# Searching among crystals that contain carbon for a target elastic constant C44

We search 11 crystals that contain carbon for one with an elastic constant C44 of 75.63 GPa to within 5.00 GPa. Candidates are calculated one after another using SevenNet-l3i5 in SevenNet.

As a starting point, the table below gives the formation energy of each candidate, taken from earlier calculations.

```
candidate  structure  formation energy (eV/atom)
V4CN3          Pm-3m                      -0.873
VMoC             R3m                      -0.261
TaVC2         P4/mmm                      -0.494
Zr2TaC2N       P-3m1                      -1.139
NbCrSi3C5       P3m1                      -0.004
Al2PbC2        P-3m1                       0.366
NbWSiC           R3m                      -0.275
Ta5Al2C3        R-3m                      -0.595
Ti2NbCN2        P3m1                      -1.307
Ti4C3N         Pm-3m                      -1.167
VWC2           P-6m2                      -0.034
```

Earlier results for crystals that contain carbon show a tendency for the elastic constant C44 to be lower when the formation energy is higher. This is used to guide the selection.

A first calculation for V4CN3 yields 29.36 GPa.

This is too low, so a crystal with a lower formation energy comes next: Ti2NbCN2, whose formation energy is -1.307 eV/atom. It gives 159.87 GPa.

A straight line through the last two results puts the target at a formation energy of about -1.027 eV/atom. Of the crystals left, Zr2TaC2N comes nearest, with -1.139 eV/atom, and gives 147.83 GPa.

The search ends here without a match for the target of 75.63 GPa. The results obtained so far, read alongside the guiding rule, indicate that the wanted crystal should have a formation energy between -1.139 eV/atom and -0.873 eV/atom. No candidate that remains untried has a formation energy in this interval. Of the crystals computed, V4CN3 came closest, with a value of 29.36 GPa.